Which of 15 crystals that contain gallium has a band gap of 0.45 eV, within 0.10 eV? We calculate the band gap one candidate at a time with PBE in GPAW 26.7.0. We take the structures from an earlier relaxation with PBEsol.

The table lists the mean atomic mass of each candidate, which is already known.

```
candidate    structure  mean atomic mass (u)
GaIn3Sb2P2        Fmm2                  90.0
GaIn2W2C          Amm2                 113.2
LiGaTeS            R3m                  59.1
Ga2InSb2As        Imm2                  95.5
AlGa5N6           P3m1                  38.3
GaInSe3            R32                  84.3
ScAl2GaO6          R32                  26.5
Ga3InSb4          P3m1                 101.4
Al2Ga2SbAs3       Amm2                  67.5
NaGaGe2O6         C2/c                  33.4
Ga2In2As3P        Fmm2                  78.1
NbGaC2           P-3m1                  46.7
Y2AlGa3N6           P1                  41.5
GaAl3N4           P3m1                  25.8
Ga3In5P8            C2                  64.4
```

We choose candidates using a trend from earlier results for crystals that contain gallium: where the mean atomic mass is higher, the band gap is mostly smaller.

The first candidate is Ga2In2As3P, and its band gap comes out as 0.17 eV.

Since the value is too low, we try Al2Ga2SbAs3, which has a lower mean atomic mass (67.5 u). It gives 0.41 eV.

This crystal matches the target of 0.45 eV, and the search ends.